Target: a lattice parameter a of 4.205 Å for Bi2Sb2Te3Se3 (single layer), within 0.002 Å. Setting varied: share of Se replaced by S. Each run is calculated with MACE-MPA-0+D3(BJ) in MACE. The workflow accepts 0, 33.3, 66.7 and 100 % as settings and no others.

The initial run is made at 33.3 % and gives 4.191 Å. Too low, but a single run cannot show which way to move. The second run, at 100 %, yields 4.161 Å. Drawing a straight line through the last two results puts the target near 2 %. The next run uses 0 % and gives 4.204 Å. This is within the tolerance of the target, and the search ends after three runs.

The following table records every run in the sequence in which it was carried out.

| share replaced (%) | a (Å) |
|---|---|
| 33.3 | 4.191 |
| 100 | 4.161 |
| 0 | 4.204 |